We search 13 crystals of three elements for a Debye temperature of 486.3 K, within 20.0 K. Each candidate is calculated in turn with MACE-MPA-0 in MACE.

For each candidate, the mean atomic mass is known in advance. The values are:

```
candidate         mean atomic mass (u)
Bi2TeO6 (R-3)                       71
ZrCoO3 (R-3)                        40
CdNiO2 (Fd-3m)                      51
ZrTaSi2 (R-3m)                      82
ZnCoTe2 (P-4m2)                     95
WMo3N4 (Fdd2)                       66
Zn6CuO7 (Imm2)                      41
Ti3Al8Mo (Imm2)                     38
TiWSi4 (Cmmm)                       57
MgHgSe2 (P3m1)                      96
LiMgH2 (P4/mmm)                      8
IrRuO4 (I4_1md)                     60
Hf2GeN4 (P2_1/m)                    69
```

Among crystals of three elements, earlier results link a higher mean atomic mass to a lower Debye temperature in most cases. We use this to choose.

The search begins with Hf2GeN4. The calculated Debye temperature is 318.7 K. The result falls short of the target. We move to Zn6CuO7, with a lower mean atomic mass of 41 u, and get 361.8 K. To bring the value up, a crystal with a lower mean atomic mass is chosen. This is Ti3Al8Mo (38 u), which gives 543.9 K. The value is above the target, so we pick a higher mean atomic mass. ZrCoO3 has 40 u and gives 473.8 K. That is within the tolerance, so this crystal is the one sought. The search took four runs.